# Which of the films that contain silicon has the wanted ionisation energy

The target is an ionisation energy of 5.270 eV, with a tolerance of 0.100 eV, among 14 films that contain silicon. Each candidate is calculated separately with PBEsol in VASP. Before these calculations, the structures had been relaxed with PBE. For each candidate, the band gap from earlier calculations is as follows.

\begin{tabular}{lrrr}
\hline
candidate & crystal structure & film & band gap (eV) \\
\hline
TiSiO4(100) & Pmn2\_1 & 8.5 Å & 2.145 \\
SiGeSn(010) & Cm & 8.4 Å, H-capped & 1.099 \\
MgSiP2(010) & Pna2\_1 & 8.1 Å & 1.550 \\
Si7Ge(010) & Cmm2 & 9.5 Å, H-capped & 0.646 \\
Mg6SiGeSn(100) & Imm2 & 9.2 Å & 0.374 \\
SnSiO4(010) & Cmmm & 13.0 Å & 1.367 \\
SiO2(010) & Pna2\_1 & 14.2 Å & 3.645 \\
SiGe2Sn(110) & I-42d & 4.2 Å, H-capped & 1.753 \\
Lu2Si3N4O3(100) & P-42\_1m & 3.8 Å & 2.427 \\
Si6SnC(11-20) & R3m & 3.8 Å & 0.175 \\
SiGe(11-20) & R-3m & 6.0 Å, H-capped & 1.343 \\
ZnSiAsP(11-20) & R3m & 3.9 Å & 0.481 \\
Si2SnO6(001) & C2/c & 5.1 Å & 1.796 \\
Si2GeC(11-20) & R3m & 3.4 Å & 0.577 \\
\hline
\end{tabular}

The choice follows a trend seen in earlier results for films that contain silicon: those with a larger band gap mostly have a higher ionisation energy as well.

I started with Si7Ge(010) and got an ionisation energy of 4.568 eV. To bring the value up, the next candidate has a larger band gap: SiGeSn(010) (1.099 eV). The result is 4.635 eV. Too low. The next candidate is SiGe2Sn(110), whose band gap is larger at 1.753 eV, and it gives 4.967 eV. The straight line through the two most recent results crosses the target at a band gap of about 2.350 eV. Lu2Si3N4O3(100), at 2.427 eV, is the closest candidate left and gives 5.306 eV. The value is acceptably close to 5.270 eV, which makes this crystal the answer.